Calculations with PBEsol, performed in VASP 6.6.1, are used to locate the share of Pb replaced by Sb at which MnCo2Pb (Heusler) has a net spin moment per atom of 1.311 μB, within 0.010 μB. Calculations are available only at the following settings: 0, 25, 50, 75 and 100 %.

At 100 %, the starting point, the calculation returns 1.484 μB. Since the first run already used an extreme setting and its result came out too high, there was no choice about the direction of the next step. That step was 50 %, with a result of 1.375 μB.

The two latest results, joined by a straight line, suggest about 21 %. At 25 %, the closest available value, the calculation gives 1.318 μB. The result falls within the tolerance, which concludes the search.